This search goes through 9 crystals of space group Pmmm, one at a time, until one shows a formation energy of −0.370 eV/atom within 0.050 eV/atom. Method: PBE in Quantum ESPRESSO 7.5.

Each candidate and its mean nearest-neighbour distance, computed earlier:

| candidate | mean nearest-neighbour distance (Å) |
|---|---|
| Ta2Al3Ru3 | 2.6640 |
| NiPd3Si8 | 2.4311 |
| Ta2AlCu | 2.7840 |
| ZnAlCuAs2 | 2.5657 |
| ZnAlCuSb2 | 2.6932 |
| TaCoIrRu | 2.6916 |
| Ta5AlC6 | 2.2074 |
| HfIrRu2O8 | 1.9956 |
| Sc2AlInN4 | 2.1694 |

Guide for the choice: in earlier results for crystals of space group Pmmm, mean nearest-neighbour distance and formation energy mostly rise together, a larger mean nearest-neighbour distance with a higher formation energy.

The search begins with HfIrRu2O8, whose formation energy is −1.505 eV/atom. To raise the result, the next crystal has a larger mean nearest-neighbour distance: Ta2Al3Ru3, at 2.6640 Å. Its calculation gives −0.436 eV/atom. Following a straight line through the last two results, a mean nearest-neighbour distance of about 2.7053 Å should fit. ZnAlCuSb2, with 2.6932 Å, is the nearest remaining and gives 0.227 eV/atom. That is too high, so the next candidate should have a smaller mean nearest-neighbour distance: TaCoIrRu, with 2.6916 Å, which gives −0.375 eV/atom. This is the crystal sought, and the search ends.